We set out to find which share of Zr replaced by Hf gives ScZr3N (Cmcm) a Young's modulus of 160 GPa, within 1 GPa, by calculating with PET-OMat-S in UPET. The calculations can only be run at a fixed set of settings, however: 0, 33.3, 66.7, 83.3 and 100 %.

The first run, at 66.7 %, gives 156 GPa. That is too low, and a single run does not show which way to go, so a second is made at 33.3 %. It gives 145 GPa. A linear estimate from the last two runs points to roughly 79 %, so the next run is at 83.3 %, the nearest available, giving 160 GPa. This falls within the tolerance of the target, and the search ends after three runs.

For reference, all the runs are gathered in the table that follows, in the order they were made.

| share replaced (%) | Young's modulus (GPa) |
|---|---|
| 66.7 | 156 |
| 33.3 | 145 |
| 83.3 | 160 |